At which pressure does LuTaO4 (P-4m2) reach a lattice parameter a of 3.529 Å, within 0.003 Å? We answer this with PBE calculations in CP2K 2026.2. Runs can only be done at 0, 3, 6 and 12 GPa.

At 12 GPa, the first result is 3.505 Å. Next comes 6 GPa, chosen because pressure usually shortens the lattice parameters and the value so far is too low. This run gives 3.529 Å. The target of 3.529 Å is thus met within the tolerance after two runs.